### Picking one of the crystals that contain rhodium by its elastic constant C33

The task is to pick out, from 9 crystals that contain rhodium, a crystal whose elastic constant C33 is 447.9 GPa within 9.0 GPa. Each candidate is calculated in turn with PBEsol, using Quantum ESPRESSO 7.5.

The table below lists the formation energy for each candidate, taken from earlier calculations.

```
candidate	structure	formation energy (eV/atom)
Al2NiRh	P4/mmm	-0.852
NbNi2Rh	P4/mmm	-0.390
RhPb	P6/mmm	-0.087
Al3NiRhRu	P4mm	-0.817
NiRh3	P-6m2	0.079
Al2RhIr	P4/mmm	-1.010
RhRu	P-3m1	-0.014
LaRh2Si2	I4/mmm	-1.113
NbRh	P4/mmm	-0.435
```

The choice was guided by earlier results for crystals that contain rhodium, where those with a higher formation energy mostly had a higher elastic constant C33. First came LaRh2Si2. Its elastic constant C33 came out at 188.1 GPa. Too low, so the search moved to a higher formation energy. The next candidate, RhPb with -0.087 eV/atom, gave 235.3 GPa. Since the result is below the target, I moved to a higher formation energy and took NiRh3 (0.079 eV/atom), which gave 453.6 GPa. That matches the target of 447.9 GPa within the tolerance, so this is the crystal I was looking for. It took three runs to find it.